Which pressure gives KNbO3 (R3m) a minimum direct gap of 2.79 eV, within 0.01 eV? We find out by calculation with PBEsol in VASP. Only the settings 0, 2, 4 and 6 GPa are open to us.

The search starts at 0 GPa, which gives 3.00 eV. The search starts at the edge of the range of settings. That first value is already too high. So every remaining candidate lies on one side. Next comes 2 GPa. The result is 2.88 eV. A linear estimate from the last two runs points to about 3.5 GPa. The closest setting we can use is 4 GPa. The result there is 2.79 eV. That result is close enough to the target of 2.79 eV. The search stops here.

Below, each run appears once, in the order in which it was made.

\begin{tabular}{lr}
\hline
pressure (GPa) & minimum direct gap (eV) \\
\hline
0 & 3.00 \\
2 & 2.88 \\
4 & 2.79 \\
\hline
\end{tabular}